Which of 10 films with (11-20) faces that contain oxygen has a surface energy of 2.5 J/m², within 0.1 J/m²? We calculate the surface energy candidate by candidate with r2SCAN+D3(BJ)-ATM in the unnamed code. The table below lists the mean nearest-neighbour distance of each candidate from earlier calculations.

| candidate | crystal structure | film | mean nearest-neighbour distance (Å) |
|---|---|---|---|
| Y2O3(11-20) | P-3m1 | 9.2 Å | 2.20 |
| SrTa2O6(11-20) | P-31m | 7.9 Å | 1.97 |
| LaAlO3(11-20) | R-3c | 10.7 Å | 1.97 |
| CuScO2(11-20) | R-3m | 6.4 Å | 1.86 |
| AlGaCu2O4(11-20) | P-3m1 | 5.9 Å | 1.82 |
| RbBrO3(11-20) | R3m | 6.1 Å | 1.90 |
| Sc6TeO12(11-20) | R-3 | 9.2 Å | 1.96 |
| MgZnO2(11-20) | R-3m | 4.5 Å | 2.04 |
| MgZn2O3(11-20) | P3m1 | 9.8 Å | 1.92 |
| MgSnO3(11-20) | R-3 | 5.3 Å | 1.99 |

Earlier results indicate that, among films with (11-20) faces that contain oxygen, the surface energy is mostly higher when the mean nearest-neighbour distance is larger. We let this guide the search.

We begin with AlGaCu2O4(11-20) and find 1.4 J/m². Since the result is too low, we go to a larger mean nearest-neighbour distance: MgZnO2(11-20), at 2.04 Å, gives 2.4 J/m². With its value inside the tolerance around the target of 2.5 J/m², this crystal completes the search after two runs.